Calculations with PBE in VASP, one candidate at a time, should find which of 10 crystals of space group Cmcm has a density of 7.68 g/cm³ within 0.20 g/cm³. The table below lists the mean atomic mass of each candidate, which is already known:

| candidate | mean atomic mass (u) |
|---|---|
| SrIn2Pt | 128.09 |
| WB | 97.33 |
| MoB | 53.38 |
| CrB | 31.40 |
| TaNbS5 | 62.02 |
| Li2AgBi | 82.68 |
| Li2InN | 35.68 |
| CaLiF3 | 20.80 |
| Zr2Ag | 96.77 |
| AlH3 | 7.50 |

Earlier results for crystals of space group Cmcm guide the search. In these crystals, the density is mostly higher when the mean atomic mass is higher. For WB, the first candidate, the calculated density is 15.38 g/cm³. A lower mean atomic mass should bring the value down, so we try CrB (31.40 u) and find 6.25 g/cm³. A linear estimate gives a mean atomic mass of about 41.73 u. Li2InN comes nearest among the remaining candidates, with 35.68 u, and its result is 4.35 g/cm³. With Li2InN, the result departs from the target despite the rule of thumb, so the mean atomic mass alone does not settle it. A higher mean atomic mass should raise the value, so we try TaNbS5 (62.02 u) and find 2.99 g/cm³. Here the rule of thumb fails: TaNbS5 moves away from the target, which shows that the mean atomic mass is only part of the picture. Since the value is too low, we choose Zr2Ag, with a higher mean atomic mass of 96.77 u. The calculation gives 7.64 g/cm³. That matches the target of 7.68 g/cm³, and the search stops after five runs.